Searching films that contain chromium for a target net spin moment per atom

The aim was to find, among 11 films that contain chromium, a crystal with a net spin moment per atom of 0.71 μB within 0.03 μB. Calculations used LDA in VASP 6.6.1, one candidate after another. We took the structures from earlier relaxations with PBEsol. For each candidate, the density of states near the Fermi level is known from earlier calculations, as shown in the following table.

| candidate | crystal structure | film | DOS within 0.2 eV of the Fermi level (states/eV per atom) |
|---|---|---|---|
| TiCrSb2(10-10) | – | 14 Å, Sb at the surface | 0.64 |
| Ta6Cr4C5(11-20) | – | 8 Å, Cr at the surface | 0.75 |
| Cr2SbTe(11-20) | P-6m2 | 6.0 Å | 0.63 |
| Ti2Cr2Sb3As(10-10) | – | 14 Å, As at the surface | 0.66 |
| CrPtTe2(11-20) | P-3m1 | 8.3 Å | 0.70 |
| CrSn2(0001) | P6_422 | 5.0 Å | 0.80 |
| ZnCrTe2(11-20) | R-3m | 5.9 Å | 0.55 |
| TiCrN2(110) | P4/mmm | 8.3 Å | 0.72 |
| CrCo2Si(110) | Heusler | 5.9 Å | 1.38 |
| Ti2Cr2BiSb3(10-10) | – | 14 Å, Bi at the surface | 0.63 |
| Ti2Cr2Sb3P(10-10) | – | 14 Å, P at the surface | 0.70 |

For films that contain chromium, earlier results show that the net spin moment per atom is mostly smaller where the density of states near the Fermi level is higher. The search made use of this.

1. We began with Ta6Cr4C5(11-20), which gives 0.30 μB.
2. To raise the result, we chose ZnCrTe2(11-20), whose density of states near the Fermi level is lower (0.55 states/eV per atom). This gives 0.92 μB.
3. The value is too high. The next candidate, CrPtTe2(11-20), has a higher density of states near the Fermi level of 0.70 states/eV per atom and gives 0.72 μB.

Its value matches 0.71 μB within the tolerance, so this crystal is the one we looked for.